**Finding the strain along [001] under uniaxial stress that gives BaSrTi2O6 (P4/mmm) a desired volume per atom**

The question addressed here is at which strain along [001] under uniaxial stress the volume per atom of BaSrTi2O6 (P4/mmm) reaches 12.16 Å³, within 0.01 Å³, and it is answered by r2SCAN+D3(BJ) calculations in the unnamed plane-wave code. Calculations are available only at -1, -0.5, 0, +0.5 and +1 %, so the answer can be given only in terms of these settings.

A first calculation at 0 % gives a value of 12.22 Å³.

The value obtained so far is too high, and since stretching a crystal usually gives it more volume, the next run was placed at -1 %, which gave 12.16 Å³.

This lies within the tolerance of the target, and the search therefore ends here.